We wanted to find the biaxial strain in the (001) plane at which the maximum zone-centre phonon frequency without LO shift of MgAl3 (Cmmm) came to 316.2 cm⁻¹, within 3.0 cm⁻¹, and answered this with PBEsol calculations in VASP. The available settings were -3, -1.5, 0, +1.5 and +3 %, and no calculations were made between or beyond them.

The search started with a run at -3 %, which gave 362.6 cm⁻¹.

With the first run at the end of the available range and its result too high, every remaining candidate lay on one side. We took 0 % next and obtained 327.9 cm⁻¹.

From the last two runs, a linear estimate put the target at about +1.0 %. The nearest setting we could use was +1.5 %. It gave 315.6 cm⁻¹.

The value was within the tolerance of the target, which ended the search.